**Finding the biaxial strain in the (001) plane that gives FeCoB2 (Pmn2_1) a chosen volume per atom**

For FeCoB2 (Pmn2_1), a volume per atom of 7.824 Å³ is targeted, with a tolerance of 0.010 Å³. The biaxial strain in the (001) plane is varied, and each setting is calculated with PBEsol in VASP. Only the settings 0, +1, +2 and +3 % are accessible in the calculations.

Starting at +1 %, the calculation returns 7.726 Å³.

It is known that stretching a crystal usually gives it more volume. With the current value too low, this fixes the side on which the next setting lies. The run at +3 % gave 7.917 Å³.

A linear estimate puts the target at roughly +2.0 %. The nearest setting, +2 %, gives 7.820 Å³.

With this result, the target of 7.824 Å³ is met within the tolerance. The search is complete.

The table below lists every run described above, in the order in which it was made.

| strain (%) | volume per atom (Å³) |
|---|---|
| 1 | 7.726 |
| 3 | 7.917 |
| 2 | 7.820 |